**Matching a required minimum direct gap within a set of crystals of space group P2_1/c**

Among 11 crystals of space group P2_1/c, one is sought whose minimum direct gap equals 3.42 eV within 0.20 eV. The candidates are calculated one after the other with HSE06 in VASP 6.6.1. The crystal structures had been relaxed with r2SCAN before these calculations.

Already known for all candidates is the mean atomic mass, listed in the table below.

```
candidate   mean atomic mass (u)
MgSc2GeO6                   28.3
HfSe2                      112.1
TaSN                        75.7
ZrSnO4                      45.7
TaNO                        70.3
LuScAl2O6                   37.0
IrP2                        84.7
HfSnO4                      60.2
BaZrAl2O6                   37.9
MnHO2                       22.0
LuScAl2Se6                  74.8
```

Among crystals of space group P2_1/c, the minimum direct gap has in earlier results mostly fallen as the mean atomic mass rises, and the search is guided accordingly.

For BaZrAl2O6, the first candidate, the calculation gives 5.70 eV.

The value is too high. Taking TaNO next, whose mean atomic mass is 70.3 u and thus higher, gives 3.33 eV.

As this agrees with the target value of 3.42 eV within the tolerance, this crystal is the one sought.